For Si2GeN4 (P2_1/m), the goal is an effective electron mass of 0.431 mₑ, with a tolerance of 0.002 mₑ. The setting to vary is the biaxial strain in the (001) plane, and each run is a PBEsol calculation in VASP. The available runs cover -3, -1.5, 0, +1.5 and +3 % and nothing in between.

A first run at 0 % returns 0.424 mₑ. The result lies below the target, and one run cannot tell whether to raise or lower the setting. A second run at -3 % probes this and gives 0.596 mₑ.

The target lies between the results at -3 % and 0 %, so the next run goes to -1.5 %, between the two. It gives 0.436 mₑ. The result for -1.5 % and the result for 0 % lie on either side of 0.431 mₑ, and these two settings are neighbours, so nothing in between is available. Neither value is within the tolerance. The closest is 0.436 mₑ, obtained with -1.5 %, and a straight line between the two results reaches the target at about -0.9 %.